Picking one crystal from crystals of space group I-42d by its band gap

Among 11 crystals of space group I-42d, one with a band gap of 4.46 eV, within 0.20 eV, is sought. Each candidate gets its own mBJ calculation in VASP. These calculations use structures previously relaxed with PBEsol.

The mean atomic mass is already known for every candidate and is listed below.

| candidate | mean atomic mass (u) |
|---|---|
| GeO2 | 34.9 |
| InAlN2 | 42.5 |
| SiO2 | 20.0 |
| SnO2 | 50.2 |
| BeSnO2 | 39.9 |
| HfSi2N4 | 41.5 |
| AgGaS2 | 60.4 |
| ZnGeAs2 | 72.0 |
| AlCuS2 | 38.7 |
| MgCdTe2 | 98.0 |
| GaCuTe2 | 97.1 |

In crystals of space group I-42d, mean atomic mass is a useful guide, since earlier results mostly pair a higher mean atomic mass with a smaller band gap.

The search begins with SiO2, whose band gap is 9.05 eV. Since the value is too high, ZnGeAs2 is tried next for its higher mean atomic mass of 72.0 u. It gives 1.12 eV. Linear estimate from the last two results: a mean atomic mass of about 50.1 u. Next is SnO2 (50.2 u), the closest left, with 4.49 eV. This is the crystal sought, and the search ends.